Calculations with PBE in CP2K were run to find the strain along [001] under uniaxial stress that brings the density of Sn2SeS (Pmm2) to 5.28 g/cm³, within 0.01 g/cm³. Only the following settings are available for the runs: -1.5, -0.75, 0, +0.75 and +1.5 %.

The first run, at 0 %, gives 5.33 g/cm³. So far the value is too high. Since stretching a crystal usually lowers its density, the next setting lies on the side that corrects this, and +0.75 % gives 5.31 g/cm³. Drawing a straight line through the last two results puts the target near +1.87 %, so the next run is at +1.5 %. It gives 5.28 g/cm³. With this, the search is complete after three runs.